# Finding the thickness of a film with (10-10) faces that gives InN (wurtzite) a chosen minimum direct gap

At which thickness of a film with (10-10) faces does the minimum direct gap of InN (wurtzite) reach 0.354 eV, to within 0.020 eV? We answer this with PBE calculations in the unnamed code. Runs are possible only at the following settings: 6.2, 9.3, 12.4 and 15.5 Å.

We start at 12.4 Å and obtain 0.235 eV. Too low so far, and with one point the direction is unknown. The run at 9.3 Å gives 0.360 eV. This meets the target of 0.354 eV within the tolerance, so no further runs are needed. In total the search took two runs.